Finding the pressure that gives Mg (hcp) a prescribed mean nearest-neighbour distance

At what pressure does the mean nearest-neighbour distance of Mg (hcp) come to 3.131 Å? A result within 0.006 Å is accepted, and each run is made with r2SCAN in GPAW. It is assumed that runs are possible at 0, 1.5, 3 and 6 GPa and at no other settings.

At 0 GPa, the calculation yields 3.165 Å. It is known that pressure usually brings the atoms closer together. With the current value too high, the setting is therefore moved to 3 GPa, and 3.095 Å is obtained. The linear estimate from the last two runs is about 1.5 GPa. Since 1.5 GPa is the nearest available setting, it is chosen, and it gives 3.128 Å. Since this lies within the tolerance, no further run is needed.